Among 9 crystals of three elements, one with a minimum optical phonon frequency of 43.02 cm⁻¹, within 3.00 cm⁻¹, is sought. Calculations use PET-MAD-S 1.6+D3(BJ) in UPET, for one candidate at a time.

For each candidate, the bulk modulus is known from earlier work. The table collects these results.

```
candidate	bulk modulus (GPa)
Ga2TeSe (P-6m2)	26
Hf3Si3N8 (R3)	159
Al5InP6 (C222)	79
Zn5Te3Se2 (R3m)	54
Ga7InSb8 (P3m1)	50
NbInF8 (Amm2)	46
HfTiCl8 (P2)	13
Cd2SeS (P-4m2)	57
YAlN2 (R-3m)	192
```

Among crystals of three elements, earlier results link a higher bulk modulus to a higher minimum optical phonon frequency in most cases. This guides the search. The first candidate is Ga7InSb8. Its minimum optical phonon frequency comes out at 21.73 cm⁻¹. Too low. The next candidate should have a higher bulk modulus. Al5InP6, at 79 GPa, gives 90.75 cm⁻¹. The last two results define a straight line. It meets the target at a bulk modulus of about 59 GPa. Cd2SeS, at 57 GPa, is nearest among those left. It yields 44.55 cm⁻¹. This is the crystal that was sought.